Finding a target longitudinal speed of sound among crystals that contain sodium

Which of 9 crystals that contain sodium has a longitudinal speed of sound of 4.178 km/s, within 0.100 km/s? The longitudinal speed of sound is calculated for one candidate at a time, with PBE in VASP 6.6.1.

Below is the mean nearest-neighbour distance of each candidate, taken from earlier calculations.

```
candidate                  mean nearest-neighbour distance (Å)
KNaGeF6 (F-43m)                                         2.0105
NaTiAgWO6 (R3)                                          1.9754
K3NaTe2 (P-4m2)                                         3.4613
NaLiSc2F8 (P2/m)                                        2.1239
KNa2PS4 (I-42m)                                         2.4106
NaLaTi2O6 (P4/mmm)                                      2.0978
Na2Sn2O3 (R-3m)                                         2.2853
NaSbO3 (cubic perovskite)                               2.1447
NaLiTa2O6 (R3)                                          2.0011
```

We can use a trend here. Earlier results for crystals that contain sodium show that the longitudinal speed of sound is mostly lower where the mean nearest-neighbour distance is larger. This points to the next candidate.

The first candidate is K3NaTe2. Its longitudinal speed of sound comes out at 2.890 km/s.

The value is below the target. Next is KNa2PS4, with a smaller mean nearest-neighbour distance of 2.4106 Å. It gives 4.231 km/s.

That is close enough to 4.178 km/s. The search ends after two runs.